Finding a wanted elastic constant C44 among crystals of three elements

This section searches 13 crystals of three elements for a crystal with an elastic constant C44 of 31 GPa, allowing a deviation of 7 GPa. Calculations with PBEsol in VASP are carried out for one candidate after another. From earlier calculations, the volume per atom is known for every candidate. The values are shown below.

```
candidate,structure,volume per atom (Å³)
TiTaSi2,P-6m2,15.12
BaLi2Se2,I4/mmm,22.24
YAuO2,P6_3/mmc,16.17
Li2AlPt,F-43m,13.45
ZnPd2Bi,Heusler,17.19
Ta2Si3Ge,P4mm,14.78
Ga2TeS2,I4_1md,25.12
CuInS2,I-42d,20.78
MgZn2S3,P-3m1,16.35
In2BiSb,P-4m2,36.27
InCuO2,R-3m,13.69
Hf3TaB8,P6/mmm,9.53
Hf2CN,P4/mmm,11.76
```

Earlier results for crystals of three elements show that those with a larger volume per atom mostly have a lower elastic constant C44. This guides the choice of candidates. The first candidate is In2BiSb, whose elastic constant C44 comes out as 21 GPa. The result lies below the target, so the search turns to Ga2TeS2, whose volume per atom of 25.12 Å³ is smaller. Its calculated value is 21 GPa. Because the last result is too low, the search moves to a crystal with a smaller volume per atom, namely CuInS2 (20.78 Å³). The result is 39 GPa. From the last two results, a linear estimate puts the target at a volume per atom of about 22.71 Å³. The best match among the remaining candidates is BaLi2Se2, with 22.24 Å³. It gives 22 GPa. The search ended without a match. Judging from the results so far and the rule that guided the search, the sought crystal should have a volume per atom between 20.78 Å³ and 22.24 Å³, but none of the untried candidates falls in that range. The closest result, 39 GPa, belonged to CuInS2.